# Selection among crystals that contain aluminium by formation energy

The search covers 13 crystals that contain aluminium. Target: a formation energy of −0.70 eV/atom, tolerance 0.06 eV/atom. Each candidate is calculated separately with PET-OMat-S+D3(BJ) in UPET 0.3.1.

Known mean nearest-neighbour distances of the candidates, from earlier calculations, are as follows.

| candidate | structure | mean nearest-neighbour distance (Å) |
|---|---|---|
| AlGaIn3As5 | Cm | 2.516 |
| AlB2N3 | R3 | 1.617 |
| YSc2AlN4 | P4/mmm | 2.092 |
| CsRbAl2BrCl5 | Imm2 | 2.676 |
| Al4SbAs2P | P-42m | 2.445 |
| Al3Ga3Sb2As4 | Cm | 2.486 |
| SrAl2S4 | Cccm | 2.368 |
| Al2GaSb2As | P3m1 | 2.557 |
| AlB5SbN5 | Cm | 1.555 |
| AlGaInAs3 | Cm | 2.486 |
| AlAgHg2Te4 | I-42m | 2.697 |
| Al2GaSbP2 | I-4m2 | 2.427 |
| Al4Se3S | R3m | 2.420 |

Within crystals that contain aluminium, earlier results link a larger mean nearest-neighbour distance to a higher formation energy in most cases. The selection relies on this.

Candidate 1: AlB2N3. Result: −1.12 eV/atom. The result is below the target, so the next candidate has a larger mean nearest-neighbour distance: YSc2AlN4, at 2.092 Å. It gives −1.75 eV/atom. The rule of thumb fails for YSc2AlN4, whose result moved away from the target. The mean nearest-neighbour distance is not the sole influence. Further candidates follow. Since the value falls short of the target, AlAgHg2Te4 is chosen next for its larger mean nearest-neighbour distance of 2.697 Å. Result: −0.18 eV/atom. The result is above the target, so the next candidate has a smaller mean nearest-neighbour distance: SrAl2S4, at 2.368 Å. It gives −1.58 eV/atom. By a linear estimate from the last two results, the target lies at a mean nearest-neighbour distance near 2.575 Å. Al2GaSb2As, at 2.557 Å, is the closest remaining candidate and gives −0.15 eV/atom. Since the value exceeds the target, Al4Se3S is chosen next for its smaller mean nearest-neighbour distance of 2.420 Å. Result: −0.71 eV/atom. This crystal satisfies the requirement, so no further candidates are checked. Total: six runs.